# Selection of a crystal by effective hole mass from crystals of space group R3m

Calculations with revPBE in SIESTA 5.4.2 are made for one candidate at a time, to find which of 9 crystals of space group R3m has an effective hole mass of 0.30 mₑ within 0.02 mₑ. All calculations were performed on structures relaxed with PBE. Values of the band gap, obtained in earlier calculations, are given for each candidate in the following table.

```
candidate,band gap (eV)
Al4InSb5,0.809
YSc2In2N5,1.280
Zn5TeSe2S2,0.529
CdPbSe2,1.037
ZnPbSeS,1.090
CdPbS2,1.268
Sc2AlIn2N5,1.758
CdPbTe2,0.992
LaSc2In2N5,0.914
```

For crystals of space group R3m, a larger band gap has mostly been found together with a larger effective hole mass. The next candidate is chosen on this basis.

The first candidate is LaSc2In2N5, for which an effective hole mass of 0.61 mₑ is obtained. Since the target has been exceeded, Zn5TeSe2S2 is chosen for its smaller band gap of 0.529 eV, and it gives 0.30 mₑ. This crystal is therefore the one sought, and the search is ended.